**Manganese-doped crystals that contain carbon: selection by substitution energy**

The aim is to find, among 14 manganese-doped crystals that contain carbon, one with a substitution energy of 1.119 eV to within 0.100 eV. Candidates are calculated one after another using PBEsol in the unnamed code. Known from earlier calculations, the distance to the site's neighbours of the candidates is as follows.

| candidate | crystal structure | defect | mean distance to neighbours (Å) |
|---|---|---|---|
| SiGe2C | P3m1 | Mn-doped, cell of 32 atoms | 2.17 |
| Hf4TiC5 | R-3m | Mn-doped, cell of 30 atoms | 2.21 |
| TiNbCN | R3m | Mn-doped, cell of 28 atoms | 2.15 |
| HfTi2CN2 | Imm2 | Mn-doped, cell of 30 atoms | 2.17 |
| TaNbC2 | R-3m | Mn-doped, cell of 28 atoms | 2.16 |
| NbW2Mo2C5 | P3m1 | Mn-doped, cell of 40 atoms | 2.13 |
| Nb2W2CN3 | Pm | Mn-doped, cell of 24 atoms | 2.24 |
| ZrCr3Al2C2 | P3m1 | Mn-doped, cell of 32 atoms | 1.93 |
| TiC | rock salt | Mn-doped, cell of 32 atoms | 2.11 |
| Ni3C | R-3c | Mn-doped, cell of 32 atoms | 1.87 |
| Al2Fe6C | P4/mmm | Mn-doped, cell of 36 atoms | 1.89 |
| Fe3C | Pnma | Mn-doped, cell of 32 atoms | 1.96 |
| Ti3VAl2C2 | P3m1 | Mn-doped, cell of 32 atoms | 2.00 |
| Ti8C5 | R-3m | Mn-doped, cell of 26 atoms | 1.97 |

Previous results show a trend within manganese-doped crystals that contain carbon: a larger distance to the site's neighbours mostly goes with a higher substitution energy. The search uses this to choose. As a starting point, Mn-doped Fe3C is calculated, giving a substitution energy of -0.063 eV. Since the result falls short of the target, the next candidate is Mn-doped TiC, with a larger distance to the site's neighbours of 2.11 Å. Its result is 2.605 eV. The last two results, on a straight line, point to a distance to the site's neighbours near 2.03 Å. Among the candidates not yet calculated, Mn-doped Ti3VAl2C2 (2.00 Å) lies nearest and gives 1.319 eV. From a straight line through the two latest points, a distance to the site's neighbours of about 1.98 Å is expected to meet the target. Next comes Mn-doped Ti8C5, whose distance to the site's neighbours of 1.97 Å is the closest available, with a result of 1.160 eV. Since its value falls within the tolerance, this crystal is the one sought.